I searched 15 crystals of space group Immm for a longitudinal speed of sound of 4.453 km/s, with a tolerance of 0.100 km/s, calculating one candidate at a time with SevenNet-0 in SevenNet 0.13.0. Earlier calculations give the mean nearest-neighbour distance of each candidate, listed in the table below.

```
candidate  mean nearest-neighbour distance (Å)
HfTi2N3                                   2.16
Y2TaP3O                                   2.42
Zr4TiN5                                   2.25
Ti4NbN5                                   2.12
Sc4GaN5                                   2.20
Y2TaAs3O                                  2.48
Ti2CrN3                                   2.08
Y3In2N5                                   2.41
Sc4InN5                                   2.25
Hf3C2N                                    2.29
Ta2NbC3                                   2.23
Nb3VO8                                    2.03
VW3Si8                                    2.59
Sc4AlN5                                   2.17
TaNbAl2O8                                 1.95
```

I chose the next candidate using a trend from earlier results: for crystals of space group Immm, a larger mean nearest-neighbour distance mostly means a lower longitudinal speed of sound. For Y2TaP3O, my first candidate, the longitudinal speed of sound is 5.325 km/s. With the value too high, the next candidate is Y2TaAs3O, with a larger mean nearest-neighbour distance (2.48 Å). It yields 4.477 km/s. This crystal is the one I was searching for.